Which shear strain between [1-100] and [11-20] brings the minimum direct gap of Si (P6_3/mmc) to 1.01 eV, within 0.01 eV, can be answered with PBE calculations in Elk 10.4.9, and that is what was done here. These calculations start from structures that had already been relaxed with PBEsol. We can run the calculation at 0, +0.75, +1.5 and +2.25 % and at no other setting.

At 0 %, the first result is 1.05 eV. The first run used the setting at the very end of the range, and its result was too high, so the search continued with the settings on the only side left, beginning with +1.5 %. It gave 0.97 eV. A straight line through the last two runs reaches the target at about +0.75 %. The nearest available setting is +0.75 %, which gives 1.01 eV. This is close enough to the target of 1.01 eV, and the search ends after three runs.

Here is the full list of runs, in the same order as I went through them above.

| strain (%) | minimum direct gap (eV) |
|---|---|
| 0 | 1.05 |
| 1.5 | 0.97 |
| 0.75 | 1.01 |